### Screening crystals of two elements for a specified density

Among 15 crystals of two elements, a density of 7.867 g/cm³, within 0.200 g/cm³, is sought. Each candidate is calculated in turn with PBE+D3 in CP2K 2026.2. The mean atomic mass of each candidate is already known:

```
candidate    structure  mean atomic mass (u)
RbBi2      cubic Laves                   168
SnO2            rutile                    50
SrPb              Cmcm                   147
Bi2Se            P-3m1                   166
Ge9Sn             Imm2                    77
LiAg         CsCl type                    57
HgSe       zinc blende                   140
Ge7C                Cm                    65
Zn3P2            Pn-3m                    52
AuI           P4_2/ncm                   162
NaCl         rock salt                    29
Li3Cd            Fm-3m                    33
Sn4P3             R-3m                    81
SeO2            Pmc2_1                    37
KF           rock salt                    29
```

Among crystals of two elements, those with a higher mean atomic mass have mostly had a higher density in earlier results, and the search uses this.

The search starts with Zn3P2, which gives 4.752 g/cm³. The result lies below the target, so HgSe is tried next, as its mean atomic mass is higher (140 u). It gives 7.835 g/cm³. This is within the tolerance, and the search stops at this crystal after two runs.